## Which of the crystals of three elements meets the maximum zone-centre phonon frequency without LO shift requirement

We calculate the maximum zone-centre phonon frequency without LO shift of 14 crystals of three elements one by one with MACE-MPA-0 in MACE 0.3.16 until one lands within 20.00 cm⁻¹ of 665.84 cm⁻¹. For each candidate, the volume per atom is known from earlier calculations and appears in the following table.

```json
[
  {"candidate": "NiPdGe", "structure": "Pmn2_1", "volume per atom (Å³)": 13.767},
  {"candidate": "LaRu4P12", "structure": "Im-3", "volume per atom (Å³)": 15.686},
  {"candidate": "AlBAs2", "structure": "P-3m1", "volume per atom (Å³)": 15.722},
  {"candidate": "ZnSiO3", "structure": "R32", "volume per atom (Å³)": 9.178},
  {"candidate": "LaAg3Si2", "structure": "P6/mmm", "volume per atom (Å³)": 20.070},
  {"candidate": "TiIr2Mo5", "structure": "P-4m2", "volume per atom (Å³)": 15.196},
  {"candidate": "Fe3Co2Pd", "structure": "P-3m1", "volume per atom (Å³)": 12.504},
  {"candidate": "Au4TeSe5", "structure": "I4/m", "volume per atom (Å³)": 22.080},
  {"candidate": "Fe3CoB2", "structure": "Fmm2", "volume per atom (Å³)": 8.908},
  {"candidate": "ZrRu2Mo", "structure": "P4/mmm", "volume per atom (Å³)": 16.490},
  {"candidate": "LiAgO", "structure": "P4/mmm", "volume per atom (Å³)": 12.344},
  {"candidate": "CoPtSi2", "structure": "P2_1", "volume per atom (Å³)": 12.651},
  {"candidate": "GdYN2", "structure": "P4/mmm", "volume per atom (Å³)": 15.199},
  {"candidate": "ZrTiC2", "structure": "R-3m", "volume per atom (Å³)": 11.783}
]
```

Earlier results show a trend within crystals of three elements. A larger volume per atom mostly comes with a lower maximum zone-centre phonon frequency without LO shift, which points to the next candidate.

The first candidate is LaAg3Si2, with a maximum zone-centre phonon frequency without LO shift of 234.77 cm⁻¹. That is too low, so the next candidate has a smaller volume per atom: ZrTiC2, at 11.783 Å³. It gives 664.73 cm⁻¹. ZrTiC2 meets the target with 664.73 cm⁻¹, after two runs.